Out of 13 crystals that contain calcium, we want the one with a bulk modulus of 52.39 GPa, within 5.00 GPa. Candidates are calculated in turn with MACE-MPA-0, using MACE 0.3.16.

Earlier calculations provide the mean nearest-neighbour distance for every candidate, listed in the following table.

| candidate | mean nearest-neighbour distance (Å) |
|---|---|
| Ca5CdO6 (Cm) | 2.297 |
| CaTiSeO2 (P4/mmm) | 2.253 |
| SrCaRu2O6 (Fm-3m) | 2.144 |
| CaLa2NbO6 (P2_1/c) | 2.165 |
| Ca2Zn5Ni5 (P-3m1) | 2.564 |
| SrCaCu2O4 (P4/mmm) | 2.113 |
| CaTiSO2 (P3m1) | 2.137 |
| Ca2SiGeO6 (Fm-3m) | 1.969 |
| CaZrSb2 (R-3m) | 3.003 |
| CaMg4Zr (P-6m2) | 3.010 |
| CaZn3O4 (Pm) | 2.021 |
| CaSc2ZrO6 (P2_1/c) | 2.079 |
| Ca2LiIn (Heusler) | 3.362 |

In earlier results for crystals that contain calcium, the bulk modulus was mostly lower where the mean nearest-neighbour distance was larger. This tells us which candidate to try next.

1. First up is SrCaRu2O6, which gives 172.83 GPa.
2. That is too high, so the next pick has a larger mean nearest-neighbour distance: Ca2LiIn, at 3.362 Å. It gives 25.17 GPa.
3. The linear estimate from the last two results is a mean nearest-neighbour distance of about 3.137 Å. Of those left, CaMg4Zr is nearest at 3.010 Å: 40.30 GPa.
4. Fit a straight line to the last two results and the target falls at a mean nearest-neighbour distance of roughly 2.729 Å. We take Ca2Zn5Ni5, with 2.564 Å, and get 84.20 GPa.
5. Drawing a line through the last two points, the target sits near a mean nearest-neighbour distance of 2.887 Å. CaZrSb2 comes closest with 3.003 Å and gives 50.78 GPa.

This is the crystal we were after, found after five runs.